## Share of Bi replaced by As needed for a given lattice parameter a in AlGaBiSb (R3m)

The lattice parameter a of AlGaBiSb (R3m) is to be brought to 7.52 Å, within 0.03 Å, by varying the share of Bi replaced by As. Each run is a PBE calculation in VASP 6.6.1. Runs are possible only at the following settings: 0, 33.3, 66.7 and 100 %.

Starting at 0 %, the result is 7.75 Å. Since the first run sat at one end of the range and came out too high, only the settings on the opposite side are left. 66.7 % is next and gives 7.45 Å.

With the target between the results at 0 % and 66.7 %, the next setting is 33.3 %, giving 7.60 Å. No setting meets the target. 33.3 % and 66.7 % are neighbours whose results bracket 7.52 Å, but neither lies within the tolerance. The closer is 66.7 %, with 7.45 Å. A straight line between the two reaches 7.52 Å at about 51 %.

In order, the runs were as follows.

```
share replaced (%)  a (Å)
0                    7.75
66.7                 7.45
33.3                 7.60
```